Find the biaxial strain in the (0001) plane that brings the strain normal to the plane of Mn3ZnO7 (R-3) to 2.224 % within 0.200 %. Calculations use PBEsol in Quantum ESPRESSO 7.5. Only -2, -1, +1 and +2 % may be used as settings for the runs.

Starting at -1 %, the calculation gives 1.108 %.

The current result is too low. Given that a crystal that is stretched in a plane usually gets thinner across it, -2 % is the sensible next choice, and it yields 2.140 %.

The result agrees with the target of 2.224 % within the tolerance, so no further runs are needed.